**Finding the pressure that gives PbSb2O6 (R-3m) a set density**

The task is to set the pressure so that the density of PbSb2O6 (R-3m) is 7.74 g/cm³, give or take 0.01 g/cm³. We use PBE calculations in VASP. Only the following settings are possible for the runs: 0, 1.5, 3 and 4.5 GPa.

At 0 GPa, the first run gives 7.47 g/cm³. It is known that pressure raises the density. The current value is too low, so the next setting was 1.5 GPa. This run gave 7.57 g/cm³. Fitting a straight line to the last two runs, we expect the target at about 4.0 GPa. We run at 4.5 GPa, as close as we can get. The result is 7.74 g/cm³. The run at 4.5 GPa gives 7.74 g/cm³. This meets the target of 7.74 g/cm³. It took three runs in total.

The next table shows every run in the order it was done.

\begin{tabular}{lr}
\hline
pressure (GPa) & density (g/cm³) \\
\hline
0 & 7.47 \\
1.5 & 7.57 \\
4.5 & 7.74 \\
\hline
\end{tabular}